This search looks for the biaxial strain in the (001) plane that brings the mean nearest-neighbour distance of K3SbO4 (P-43n) to 2.2175 Å, to within 0.0020 Å, using PET-OMat-S in UPET 0.3.1. Because runs can only be performed at -4.5, -3, -1.5 and 0 %, the question comes down to choosing among these settings.

The first run, at -4.5 %, gives 2.1681 Å. So far the result is too low. Physics offers a guide here: stretching a crystal usually moves its atoms apart. Following that hint, the next run uses -1.5 % and yields 2.2001 Å.

Fitting a straight line to the last two points puts the target near +0.1 %. At 0 %, the nearest setting available, the result is 2.2170 Å. With that, the target of 2.2175 Å is met within the tolerance, and three runs turned out to be enough.